For GaAlN2 (P3m1), we search for the biaxial strain in the (0001) plane that gives an in-plane stress of 7.005 GPa within 0.900 GPa. The runs use PBE in VASP. Calculations are available only at -2.4, -1.2, +1.2 and +2.4 %.

At -1.2 %, the result is -5.363 GPa.

So far the value is too low. The next setting is +2.4 %, chosen because more stretching needs more tensile stress. It gives 9.293 GPa.

Runs at -1.2 % and +2.4 % bracket the target. We try +1.2 %, between them, and obtain 4.879 GPa.

Results for +1.2 % and +2.4 % enclose the target of 7.005 GPa. These settings are neighbours, and both miss the tolerance. The best result is 4.879 GPa, for +1.2 %. Interpolating linearly gives an estimate of about +1.8 %.